**Tuning the mean nearest-neighbour distance of RbPbI2Br (P4/mmm) through the pressure**

Here the task is to find which pressure gives RbPbI2Br (P4/mmm) a mean nearest-neighbour distance of 3.2378 Å, within 0.0070 Å, and PBE calculations in VASP 6.6.1 do the work. Now, runs can be done at 0, 1, 2 and 3 GPa, but not at any other setting.

First we try 0 GPa. That gives 3.3482 Å.

What we have so far is too high. Physics helps here: pressure usually brings the atoms closer together. Following that, the next setting is 2 GPa, and it gives 3.2409 Å.

This lands close enough to 3.2378 Å, so we are done after two runs.